NbB2 (P6/mmm): finding the pressure that gives the wanted lattice parameter c

Our target is a lattice parameter c of 3.3201 Å for NbB2 (P6/mmm), within 0.0010 Å. We vary the pressure and calculate each setting with SevenNet-l3i5 in SevenNet. At present the workflow accepts just the settings 0, 2, 4 and 6 GPa.

The first run, at 0 GPa, gives 3.3379 Å.
The result so far is too high. Since pressure usually shortens the lattice parameters, the search moves to 4 GPa, which gives 3.3198 Å.
The result matches 3.3201 Å within the tolerance, and the search stops after two runs.
If we interpolate between the runs, exactly 3.3201 Å falls at about 3.93 GPa.